At what biaxial strain in the (10-10) plane does the minimum direct gap of ScTlS2 (P6_3/mmc) reach 1.61 eV, to within 0.03 eV? Calculations with PBE in VASP answer the question. The choice is limited, as the calculations can be carried out only at -1.2, 0, +1.2 and +2.4 %.

At 0 %, the starting point, the result is 1.67 eV. So far the value is too high, and with a single run there is no telling which direction helps. At +1.2 %, the second run gives 1.72 eV. A straight line through the last two runs reaches the target at about −1.4 %. The nearest available setting is −1.2 %, which gives 1.53 eV. Neither −1.2 % nor 0 % will do, although the target of 1.61 eV sits between their results. These are neighbouring settings, so nothing in between is available. The best that can be offered is 0 %, at 1.67 eV, while a linear estimate places the ideal setting near −0.5 %.